This section follows a search among 11 copper-doped crystals for a substitution energy of 2.4 eV, within 0.1 eV, in which the candidates are calculated one at a time with PBE in the unnamed plane-wave code. As a starting point, the following table lists the distance to the site's neighbours for each candidate, as known from earlier calculations.

```
candidate   crystal structure                      defect  mean distance to neighbours (Å)
KZnF3        cubic perovskite  Cu-doped, cell of 40 atoms                             2.06
Co3NiSi8               I4/mmm  Cu-doped, cell of 48 atoms                             2.40
Rb2MnS2                  Ibam  Cu-doped, cell of 30 atoms                             2.41
GaNi                CsCl type  Cu-doped, cell of 32 atoms                             2.57
LiAl                    Fd-3m  Cu-doped, cell of 32 atoms                             2.69
CaZn2Sb2                P-3m1  Cu-doped, cell of 30 atoms                             2.69
AlAg6Sn                  Pmm2  Cu-doped, cell of 32 atoms                             2.89
Pt                        fcc  Cu-doped, cell of 27 atoms                             2.77
Mn3Ni3AsP2                P-6  Cu-doped, cell of 27 atoms                             2.34
KMn2As2                I4/mmm  Cu-doped, cell of 25 atoms                             2.45
Li2ZrTeO6                  R3  Cu-doped, cell of 40 atoms                             1.98
```

Earlier results for copper-doped crystals show that those with a larger distance to the site's neighbours mostly have a lower substitution energy. This guides the choice among the candidates.

1. The first candidate is Cu-doped Rb2MnS2, whose substitution energy comes out as 0.8 eV.
2. As the last result is too low, we move to Cu-doped Li2ZrTeO6, whose distance to the site's neighbours is smaller at 1.98 Å, and obtain 3.5 eV.
3. The last two results, read as a straight line, place the target at a distance to the site's neighbours of about 2.16 Å. This points to Cu-doped KZnF3, the nearest of the remaining candidates at 2.06 Å, which gives 2.6 eV.
4. The value is above the target, and the next candidate is therefore Cu-doped Mn3Ni3AsP2, whose distance to the site's neighbours of 2.34 Å is larger. Its result is 1.1 eV.

Taken together, the results so far and the rule that guided the search place the wanted crystal at a distance to the site's neighbours between 2.06 Å and 2.34 Å. None of the candidates not yet computed falls within that interval, so the search ends here without a match. The closest result was that of Cu-doped KZnF3, at 2.6 eV.